**Sr2ZnPdSi6 (Cm): setting the density by means of the pressure**

Which pressure brings the density of Sr2ZnPdSi6 (Cm) to 4.60 g/cm³, within 0.05 g/cm³, was established by successive PBE calculations with ABINIT 10.8.3. Calculations are available only at 0, 5, 10, 15 and 20 GPa, so the search is confined to these settings.

Starting at 0 GPa, the calculation gives 4.48 g/cm³. It is known that pressure raises the density. As the result so far was too low, the search continued with 5 GPa, yielding 4.74 g/cm³. No available setting meets the target of 4.60 g/cm³ within the tolerance. It falls between the results of the adjacent settings 0 GPa and 5 GPa, of which 0 GPa comes closest with 4.48 g/cm³. Linear interpolation between them places the target at roughly 2.3 GPa.